### Finding the biaxial strain in the (111) plane at which InP (zinc blende) reaches the wanted minimum direct gap

Goal: the biaxial strain in the (111) plane at which the minimum direct gap of InP (zinc blende) reaches 1.333 eV, within 0.020 eV. Calculations with GLLB-SC in GPAW answer this. Structures come from an earlier relaxation with PBEsol. Calculations can be run at -1.5, -0.75, 0, +0.75 and +1.5 % and at no other settings.

Run 1 at 0 % gives 1.484 eV.

The value is too high, but a single run cannot tell which way to move. At +0.75 % we get 1.335 eV. This is close enough to the target, and the search ends after two runs.